At which strain along [1-100] under uniaxial stress does the uniaxial stress of CuRhO2 (R-3m) come to 1.4 GPa, within a tolerance of 0.3 GPa? This is established through calculations with r2SCAN using VASP. Only the settings -1.6, -0.8, +0.8 and +1.6 % are accessible to calculation.

At -1.6 %, the first run produces a value of -2.6 GPa. It is known that more stretching needs more tensile stress. As the value at this stage is too low, the search proceeds to +0.8 %, which gives 1.3 GPa. With this result the target of 1.4 GPa is met within the tolerance, and the search is complete.